Using GPAW 26.7.0 with PBE, I searched for the pressure at which the lattice parameter a of NbMo (Cmmm) comes to 3.1529 Å, within 0.0040 Å. For this check, the available settings are 0, 4, 8 and 16 GPa, so the answer has to come from one of those.

At 0 GPa the result is 3.2254 Å.

Pressure usually shortens the lattice parameters. Given that the value is too high, 8 GPa is the sensible next setting, and it gives 3.1878 Å.

A straight line through the last two runs reaches the target at about 15.4 GPa. The nearest available setting is 16 GPa, which gives 3.1548 Å.

That is within the tolerance, so the search stops here.